Using MACE-MPA-0 in MACE 0.3.16, we search for the biaxial strain in the (110) plane at which the density of TaMoN (P4/nmm) equals 13.497 g/cm³ to within 0.020 g/cm³. We should keep in mind that runs are possible only at -2.25, -1.5, -0.75 and 0 %.

We begin at 0 %, where the calculation yields 13.146 g/cm³. We know that stretching a crystal usually lowers its density. With the current value too low, this points us toward −1.5 %, and the run there gives 13.377 g/cm³. Fitting a straight line to the last two points, we expect the target at about −2.28 %, so the next run is at −2.25 %, the nearest available setting. It yields 13.491 g/cm³. Since this is within the tolerance of the target, the search ends at this point.